The share of N replaced by C at which the mean nearest-neighbour distance of TiN (rock salt) comes to 2.118 Å, within 0.002 Å, is sought. Calculations were performed with AM05 in VASP. No settings other than 0, 25, 50, 75 and 100 % were considered in the calculations.

The first run, at 75 %, gives 2.133 Å. The value is too high. Since one run does not show which way to go, a second run is made at 50 %. It gives 2.119 Å. The deviation from the target is within the tolerance. The search was therefore closed.